**Al4CoNi3 (R-3m): setting the volume per atom through the choice of biaxial strain in the (0001) plane**

The aim was a volume per atom of 11.202 Å³ for Al4CoNi3 (R-3m), to within 0.040 Å³, by adjusting the biaxial strain in the (0001) plane. The calculations used EAM in LAMMPS. It should be said that the calculations are restricted to -1.5, 0, +1.5 and +3 %.

At +3 %, the calculation gives 11.967 Å³. At this point the result is too high. It is known that stretching a crystal usually gives it more volume, so the search moves to 0 %. This gives 11.439 Å³. A straight line through the last two runs reaches the target at about -1.3 %. The nearest available setting is -1.5 %, which gave 11.192 Å³. With the result inside the tolerance, the search stops at this point.